This search covers 13 elemental crystals. The target maximum zone-centre phonon frequency without LO shift is 473 cm⁻¹, within 20 cm⁻¹. Candidates are calculated one after the other with PBEsol in VASP 6.6.1.

The mean nearest-neighbour distance of every candidate is known from earlier calculations:

| candidate | structure | mean nearest-neighbour distance (Å) |
|---|---|---|
| Si | diamond | 2.3537 |
| Ba | hcp | 4.3357 |
| Hg | P6/mmm | 3.0423 |
| Si | C2/m | 2.3369 |
| Sn | Cmcm | 2.8159 |
| Ir | R-3m | 2.7007 |
| Ge | hcp | 2.9108 |
| Zr | P6/mmm | 2.9519 |
| C | Ia-3 | 1.4551 |
| Sn | Ia-3 | 2.8501 |
| Rh | hcp | 2.6632 |
| S | P3_221 | 2.0688 |
| Si | Ia-3 | 2.3417 |

Guide for the search: in earlier results for elemental crystals, the maximum zone-centre phonon frequency without LO shift is mostly lower where the mean nearest-neighbour distance is larger.

First candidate: Ba. Its maximum zone-centre phonon frequency without LO shift comes out at 76 cm⁻¹.

Too low. So the next candidate has a smaller mean nearest-neighbour distance. This is Hg, at 3.0423 Å. Result: 74 cm⁻¹.

Hg moved the value away from the target, against the rule of thumb. The mean nearest-neighbour distance alone does not decide the result. The search continues. Being too low, this result points to a crystal with a smaller mean nearest-neighbour distance. The choice falls on Si (Ia-3) (2.3417 Å), which yields 457 cm⁻¹.

It matches 473 cm⁻¹ within the tolerance. The search ends with this crystal.